Target band gap for PbTe (rock salt): scan of biaxial strain in the (110) plane

Which biaxial strain in the (110) plane gives PbTe (rock salt) a band gap of 0.59 eV within 0.01 eV? Runs with rev-vdW-DF2 in CP2K 2026.2 answer this. Runs are possible only at -1.5, -1, -0.5 and 0 %.

Starting at 0 %, the result is 0.76 eV.

−1 % is tried next, as the first run, made at the outermost setting, came out too high and left settings on one side only. Result: 0.65 eV.

The last two runs, joined by a straight line, put the target near −1.55 %. At −1.5 %, the closest setting available: 0.59 eV.

That matches 0.59 eV within tolerance, and the search stops here, after three runs.